**Screening crystals that contain lanthanum by maximum zone-centre phonon frequency without LO shift**

Among 13 crystals that contain lanthanum, we look for one with a maximum zone-centre phonon frequency without LO shift of 356.9 cm⁻¹ within 20.0 cm⁻¹. PBE calculations in the unnamed code handle one candidate after the other. From earlier calculations, the mean nearest-neighbour distance of every candidate is known:

```json
[
  {"candidate": "KLaSn2O6 (P4/mmm)", "mean nearest-neighbour distance (Å)": 2.21},
  {"candidate": "NaLaHf2O6 (Cmmm)", "mean nearest-neighbour distance (Å)": 2.18},
  {"candidate": "CaLaAgTeO6 (F-43m)", "mean nearest-neighbour distance (Å)": 2.17},
  {"candidate": "La2AlRuO6 (I4/m)", "mean nearest-neighbour distance (Å)": 2.04},
  {"candidate": "La4NiS6O (P6_3mc)", "mean nearest-neighbour distance (Å)": 2.52},
  {"candidate": "La3Al (Cu3Au type)", "mean nearest-neighbour distance (Å)": 3.52},
  {"candidate": "LaPd2Ge2 (I4/mmm)", "mean nearest-neighbour distance (Å)": 2.71},
  {"candidate": "LaAg3Si2 (P6/mmm)", "mean nearest-neighbour distance (Å)": 2.77},
  {"candidate": "NaLaZr2O6 (Cm)", "mean nearest-neighbour distance (Å)": 2.14},
  {"candidate": "La2GaFeO6 (R-3)", "mean nearest-neighbour distance (Å)": 2.09},
  {"candidate": "NaLaZr2O6 (Cmmm)", "mean nearest-neighbour distance (Å)": 2.19},
  {"candidate": "La4MnS6O (P6_3mc)", "mean nearest-neighbour distance (Å)": 2.52},
  {"candidate": "La2Si2O7 (Fd-3m)", "mean nearest-neighbour distance (Å)": 1.98}
]
```

Earlier results for crystals that contain lanthanum show that those with a larger mean nearest-neighbour distance mostly have a lower maximum zone-centre phonon frequency without LO shift. This guides the choice among the candidates.

The search begins with NaLaZr2O6 (Cmmm), which gives 749.3 cm⁻¹. That is too high, so the next candidate has a larger mean nearest-neighbour distance: LaAg3Si2, at 2.77 Å. It gives 262.6 cm⁻¹. A linear estimate through the last two results gives a mean nearest-neighbour distance of about 2.66 Å for the target. LaPd2Ge2, at 2.71 Å, comes closest among those left and yields 214.6 cm⁻¹. The result for LaPd2Ge2 moves away from the target, against the rule of thumb, so the mean nearest-neighbour distance is not all that counts. To raise the value, the next candidate is La4MnS6O, with a smaller mean nearest-neighbour distance of 2.52 Å. It gives 361.1 cm⁻¹. The result falls within the tolerance of the target, so this crystal is the one sought, found after four runs.